**Locating a target shear modulus among crystals that contain aluminium**

The search is for a crystal among 13 crystals that contain aluminium whose shear modulus is 105 GPa, within 3 GPa. Candidates are calculated one at a time with PBEsol in VASP. Earlier calculations give the formation energy of each candidate, as listed below.

```
candidate	structure	formation energy (eV/atom)
Al4PN3	R3m	-1.030
Ti2AlW	P4/mmm	-0.289
HfAlPd2	P6_3/mmc	-0.845
Nb4Al2CN	P-3m1	-0.716
AlGa2As2P	Cm	-0.381
Al2GaSb2As	P3m1	-0.151
Al2SbAs	P-4m2	-0.238
Ba2NbAlO6	Fm-3m	-3.108
AlBP2	P-4m2	-0.246
Al2BAs3	P3m1	-0.095
Ca2AlSbO6	Fm-3m	-2.601
LuAlIn2	P4/mmm	-0.362
LaAlGe	I4_1md	-0.743
```

The choice of candidates rests on earlier results for crystals that contain aluminium: in these, a higher formation energy usually comes with a lower shear modulus.

1. The calculation for the first candidate, AlBP2, yields 74 GPa.
2. The value falls short of the target, so the search moves to a lower formation energy, taking Al4PN3 (-1.030 eV/atom). Its result is 66 GPa.
3. The rule of thumb fails for Al4PN3, whose result lies further from the target. Other things besides the formation energy matter, and the search continues. To raise the value, a crystal with a lower formation energy is needed. Ca2AlSbO6, with -2.601 eV/atom, gives 107 GPa.

It is thus the crystal that was looked for.